## Adjusting the strain along [010] under uniaxial stress until CsCu2Br3 (Cmcm) has the required uniaxial stress

I looked for the strain along [010] under uniaxial stress at which the uniaxial stress of CsCu2Br3 (Cmcm) hits -0.050 GPa (tolerance 0.010 GPa), using r2SCAN in VASP. Runs are only available at -1, -0.5, +0.5 and +1 %.

At +0.5 % the result is 0.055 GPa.

Since more stretching needs more tensile stress and the value so far is too high, -0.5 % is the next setting to try. It gives -0.046 GPa. Close enough to -0.050 GPa, so that ends the search after two runs.